### Progress on screening crystals of three elements by band gap

Which of these 14 crystals of three elements has a band gap of 1.77 eV, within 0.20 eV? We calculate the band gap one candidate at a time with HSE06 in VASP 6.6.1. The crystal structures were relaxed beforehand with r2SCAN.

Below is the mean atomic mass for every candidate, known before the search starts.

| candidate | structure | mean atomic mass (u) |
|---|---|---|
| NbTlPt | half-Heusler | 164.12 |
| Cs2PtI6 | Fm-3m | 135.81 |
| CaMnO3 | Pnma | 28.60 |
| AlBN2 | R3m | 16.45 |
| Zn3Sn2O5 | Imm2 | 51.36 |
| PdPtTe4 | Pca2_1 | 135.32 |
| ZnCN2 | R-3m | 26.35 |
| AlGa2As3 | P3m1 | 65.20 |
| BeCd3S4 | I-42m | 59.31 |
| NiAsO4 | I4_1md | 32.94 |
| ScTaO4 | I4_1md | 48.32 |
| HfSiO4 | P-42_1m | 45.10 |
| GaInBi2 | P3m1 | 150.63 |
| Al7GaP8 | Pm | 31.65 |

Previous calculations on crystals of three elements show a pattern: where the mean atomic mass is higher, the band gap is mostly smaller. This steers our choice.

The first candidate is AlBN2, and it gives 4.49 eV.

The result is above the target, so the next pick has a higher mean atomic mass. That is Cs2PtI6, with 135.81 u, and it gives 1.35 eV.

From the last two points, a straight line suggests a mean atomic mass of about 119.84 u. We picked PdPtTe4, the closest remaining candidate at 135.32 u, and got 0.00 eV.

Contrary to the rule of thumb, PdPtTe4 took us further from the target. Clearly the mean atomic mass doesn't decide everything, and the search goes on. To bring the value up to the target, we chose a crystal with a lower mean atomic mass, namely AlGa2As3 at 65.20 u. The result is 1.68 eV.

This is the one we were looking for, found after four runs.